### Screening crystals of space group R-3m for a target effective electron mass

Target effective electron mass 0.13 mₑ, tolerance 0.02 mₑ, among 15 crystals of space group R-3m. Calculations one candidate at a time, LDA in VASP. Minimum direct gap of each candidate, from earlier calculations:

| candidate | minimum direct gap (eV) |
|---|---|
| CdCN2 | 2.425 |
| SrCaO2 | 3.350 |
| NaAlO2 | 5.251 |
| LiAlSe2 | 1.982 |
| SrCaTe2 | 2.263 |
| ZrGe5N8 | 0.977 |
| HfGe5N8 | 1.130 |
| SiSn3S8 | 0.822 |
| RbKSn2O3 | 0.823 |
| KYTe2 | 1.996 |
| CdGeN2 | 1.225 |
| Cs2CdSe2O6 | 4.044 |
| Al4C3 | 1.987 |
| ScInN2 | 2.749 |
| SrCdO2 | 2.298 |

Earlier results for crystals of space group R-3m show that a larger minimum direct gap mostly goes with a larger effective electron mass. This guides the choice of the next candidate.

Run 1: SrCdO2. Result 0.27 mₑ. A smaller minimum direct gap should lower the result. Candidate CdGeN2 (1.225 eV) gives 0.14 mₑ. This crystal meets the target within tolerance, found after two runs. End of search.